# Adjusting biaxial strain in the (001) plane to reach a target mean nearest-neighbour distance in Cu (fcc)

This section finds the biaxial strain in the (001) plane at which the mean nearest-neighbour distance of Cu (fcc) comes to 2.48 Å, within 0.01 Å, using calculations with PBEsol in the unnamed code. Calculations are available only at -2.4, -1.6, -0.8 and 0 %.

The search begins at 0 %, which gives 2.52 Å. The value found up to this point is too high. Stretching a crystal usually moves its atoms apart, so the search moves to -0.8 %, where the result is 2.50 Å. A straight line through the last two runs reaches the target at about -1.60 %. The nearest available setting is -1.6 %, which gives 2.48 Å. That is close enough to the target of 2.48 Å, and the search stops here.